# Search among crystals with the half-Heusler structure for a target lattice parameter a

Which of 8 crystals with the half-Heusler structure has a lattice parameter a of 5.876 Å, within 0.010 Å? Candidates are calculated one at a time with MS2 in GPAW. The candidates and their known mean atomic masses are listed below.

```
candidate  mean atomic mass (u)
HfGaAu                   148.39
LiGaC                     29.56
MgAuSn                   113.33
ZrNiSn                    89.54
TiNiSn                    75.09
TaAlPt                   134.34
HfNiSn                   118.63
LuNiSb                   118.47
```

Among crystals with the half-Heusler structure, a higher mean atomic mass mostly goes with a larger lattice parameter a. This is known from earlier results. We use it to choose the next candidate. The search starts with TaAlPt, which gives 6.010 Å. The result is above the target. A lower mean atomic mass is chosen next: LuNiSb, with 118.47 u, which gives 6.161 Å. LuNiSb does not follow the rule of thumb, as its result moved away from the target. Other factors besides the mean atomic mass play a role. Since the value is too high, ZrNiSn is taken next for its lower mean atomic mass of 89.54 u. The result is 6.077 Å. The value lies above the target. The next choice is TiNiSn, with a lower mean atomic mass of 75.09 u. It gives 5.876 Å. This crystal meets the target within the tolerance. The search is complete.